The target is a volume per atom of 14.6 Å³ for BaSrZr2O6 (P4/mmm), with a tolerance of 0.1 Å³. The biaxial strain in the (001) plane is varied between runs, each calculated with PET-OMAD-S in UPET 0.3.1. At settings other than -2, -1, 0, +1 and +2 %, no runs could be done.

A first run is made at -2 %. It gives 13.9 Å³. The current result is too low, and stretching a crystal usually gives it more volume. This fixes the side on which the next setting is chosen. At -1 % the calculation gives 14.1 Å³. The change was in the right direction but insufficient, so the setting is moved further to +1 %. This gives 14.6 Å³. This result is close enough to the target of 14.6 Å³, so the search stops here, after three runs in total.